We run UPET with PET-MAD-S 1.6 at several values of the share of C replaced by Ge until the maximum zone-centre vibration frequency of SiC (zinc blende) lies within 20.00 cm⁻¹ of 656.21 cm⁻¹. Runs are possible only at 0, 25, 50, 75 and 100 %, and the search therefore stays within this set.

The first run, at 100 %, gives 411.20 cm⁻¹. The first run uses the outermost setting and returns a value that is too low, so every remaining candidate lies on one side of it. The next run uses 75 % and gives 584.10 cm⁻¹. Since the last step helps but does not reach the target, we move on to 50 % and find 648.84 cm⁻¹. With this result inside the tolerance around the target of 656.21 cm⁻¹, the search concludes after three runs.

We collect every run from the steps above in the following table, in the order of execution.

```
share replaced (%)  max. vibration at Γ (cm⁻¹)
100                                     411.20
75                                      584.10
50                                      648.84
```